# Finding the pressure that gives TaP (NiAs type) a set mean nearest-neighbour distance

At which pressure would the mean nearest-neighbour distance of TaP (NiAs type) come to 2.5030 Å, within 0.0010 Å? We answered this with PBEsol runs in GPAW. Only the settings 0, 2.5, 5 and 7.5 GPa were accessible to the calculations.

The search began at 0 GPa, with a result of 2.5206 Å.

The result so far was too high. It is known that pressure usually brings the atoms closer together, so 2.5 GPa was chosen next and gave 2.5118 Å.

From a straight line through the last two points, the target lay at about 5.0 GPa. The run at 5 GPa, the nearest setting, gave 2.5034 Å.

This met the target of 2.5030 Å within the tolerance after three runs in total.